We want a crystal with a band gap of 2.438 eV, to within 0.100 eV, from a list of 10 crystals of 5 elements. The calculations, with PBEsol in Quantum ESPRESSO, go one candidate at a time. These calculations start from structures that had already been relaxed, using PBE rather than the method applied here.

To guide the choice, the table below gives the mean atomic mass of each candidate, which is known in advance.

<table>
<tr><th>candidate</th><th>structure</th><th>mean atomic mass (u)</th></tr>
<tr><td>AlIn4AuAs5P</td><td>Cm</td><td>90.73</td></tr>
<tr><td>BaSrMnSnO6</td><td>P3m1</td><td>49.46</td></tr>
<tr><td>TaNbSbPS2</td><td>Cm</td><td>81.78</td></tr>
<tr><td>BaSr2Ti2SnO9</td><td>P3m1</td><td>44.73</td></tr>
<tr><td>Al6GaInB4As12</td><td>P1</td><td>53.70</td></tr>
<tr><td>Cs2NaLiSiO4</td><td>P1</td><td>43.09</td></tr>
<tr><td>ZrHfSiGeO8</td><td>I-4m2</td><td>41.54</td></tr>
<tr><td>YSc2AlGa2N6</td><td>Pmm2</td><td>35.77</td></tr>
<tr><td>Y2InTlSe2O2</td><td>Pmm2</td><td>85.87</td></tr>
<tr><td>Mg4SiGe2SnN8</td><td>P1</td><td>31.33</td></tr>
</table>

In earlier results for crystals of 5 elements, the mean atomic mass and the band gap have mostly moved in opposite directions, so that a higher mean atomic mass meant a smaller band gap. The search follows this trend.

First in line is Cs2NaLiSiO4, with a result of 3.176 eV.

The last result lies above the target, which calls for a higher mean atomic mass. The candidate Al6GaInB4As12, at 53.70 u, yields 0.443 eV.

Following a straight line through the latest pair of results gives a mean atomic mass of about 45.96 u. At 44.73 u, BaSr2Ti2SnO9 is the closest candidate left, and it gives 2.435 eV.

With 2.435 eV, BaSr2Ti2SnO9 meets the target of 2.438 eV. The search took three runs.